## The density of ZnGeAsP (R3m) as a function of biaxial strain in the (0001) plane

In this example, runs with PBE in GPAW are made at different settings of biaxial strain in the (0001) plane until the density of ZnGeAsP (R3m) lies within 0.010 g/cm³ of 4.581 g/cm³. The admissible settings are -1, 0, +1 and +2 %, and no values between them are computed.

Starting at 0 %, the calculation gives 4.550 g/cm³. The value so far is too low. Since stretching a crystal usually lowers its density, the next setting is -1 %, which gives 4.618 g/cm³. The target of 4.581 g/cm³ falls between the results of two adjacent settings, -1 % and 0 %. Both miss the tolerance. The nearer result belongs to 0 % and is 4.550 g/cm³. On a straight line between the two results, the target is reached at about -0.5 %.